We search 13 bismuth-doped crystals for one with a substitution energy of 3.1 eV within 0.3 eV, calculating substitution energy with r2SCAN in the unnamed code for one candidate at a time. Previously calculated changes in volume per atom for all candidates are as follows.

```
candidate,crystal structure,defect,change in volume (%)
BaSrSi4,P-3m1,"Bi-doped, cell of 24 atoms",3.577
Cd5Hg2Te6Se,Imm2,"Bi-doped, cell of 28 atoms",0.404
Mg2InAgS4,I-42m,"Bi-doped, cell of 40 atoms",2.341
La3SnO3,C2/m,"Bi-doped, cell of 28 atoms",0.174
Al3In4Sb7,Cm,"Bi-doped, cell of 42 atoms",0.396
LaAlO3,R-3c,"Bi-doped, cell of 40 atoms",7.260
BeCd3S4,P-43m,"Bi-doped, cell of 32 atoms",2.905
Mg2Cd3Se5,I-4m2,"Bi-doped, cell of 50 atoms",1.184
Pb3O4,Pbam,"Bi-doped, cell of 28 atoms",0.990
Mg2InCuS4,I-42m,"Bi-doped, cell of 32 atoms",2.904
TiCoSi,P-62m,"Bi-doped, cell of 27 atoms",3.901
Cd2SiGeO6,R3,"Bi-doped, cell of 40 atoms",5.023
TaNb2C3,Immm,"Bi-doped, +2% biaxial strain in the (001) plane, cell of 30 atoms",1.370
```

Earlier results for bismuth-doped crystals show that a larger change in volume per atom mostly accompanies a higher substitution energy. This trend guides the choice of candidates.

The first candidate, Bi-doped Pb3O4, gives a substitution energy of 0.3 eV. The result is too low. Next is a crystal with a larger change in volume per atom: Bi-doped BeCd3S4, with 2.905 %. It gives 3.6 eV. A straight line through the last two results places the target at a change in volume per atom of about 2.615 %. The closest remaining candidate is Bi-doped Mg2InAgS4 (2.341 %), which gives 4.7 eV. Bi-doped Mg2InAgS4 departs from the assumed trend, so factors other than change in volume per atom also contribute. The search continues. Since the result is too high, the next candidate has a smaller change in volume per atom. Bi-doped Mg2Cd3Se5, with 1.184 %, gives 3.0 eV. This is the crystal that was sought, and the search ends.